### Screening of crystals of four elements for a target minimum direct gap

The objective was a minimum direct gap of 2.27 eV, within 0.06 eV, from one of 10 crystals of four elements. Candidates were calculated one after another in GPAW with MS2. The crystal structures had been relaxed with r2SCAN beforehand.

The candidates and their known mean atomic mass were as follows.

```
candidate   structure  mean atomic mass (u)
GaCdS2Cl         P2/m                 56.34
GaB2SbP2         P3m1                 45.84
Ba2Li2CS        P-6m2                 55.44
Mg5Hg3SeS7       P3m1                 64.17
AlGa4InP6        P3m1                 50.54
NaCNO             R3m                 16.25
LiScAg2Cl6      Fm-3m                 48.03
TiSi2GeO8        Imm2                 25.39
Cd4TeSeS2          Cm                 90.04
AlHgAsSe          R3m                 95.37
```

The choice was guided by earlier results for crystals of four elements, among which a higher mean atomic mass mostly went with a smaller minimum direct gap.

A first calculation for Mg5Hg3SeS7 returned 0.90 eV.

The value was below the target. GaB2SbP2 followed, with a lower mean atomic mass of 45.84 u, and yielded 1.05 eV.

To bring the value up, a lower mean atomic mass was needed. TiSi2GeO8, at 25.39 u, was calculated and returned 2.29 eV.

The result met the target of 2.27 eV within the tolerance, so this was the crystal being sought.